Selecting from crystals that contain lanthanum by formation energy

We have 8 crystals that contain lanthanum and want one with a formation energy of -3.1184 eV/atom, within 0.1000 eV/atom. The formation energy is calculated for one candidate at a time, with MACE-MPA-0 using MACE. The following table shows the volume per atom of the candidates, as found in earlier calculations.

| candidate | volume per atom (Å³) |
|---|---|
| LaInRh2Bi (I4mm) | 23.5 |
| CsLaSn2O6 (I-42m) | 14.4 |
| Li2LaGa (Heusler) | 20.3 |
| La2YAlO6 (P4/mmm) | 13.6 |
| LaPb2PO6 (Fm-3m) | 13.7 |
| LaAlO3 (C2/m) | 13.7 |
| La2SnPbSe6 (I4/m) | 29.4 |
| CaLaAlO4 (I4mm) | 12.3 |

Among crystals that contain lanthanum, earlier results show a general pattern: where the volume per atom is larger, the formation energy is mostly higher as well. This helps guide the search.

We begin with CaLaAlO4. Its formation energy comes out as -3.3463 eV/atom.

That is too low, so the next candidate should have a larger volume per atom: La2YAlO6, at 13.6 Å³. It gives -3.2182 eV/atom.

This crystal therefore meets the target, and the search stops after two runs.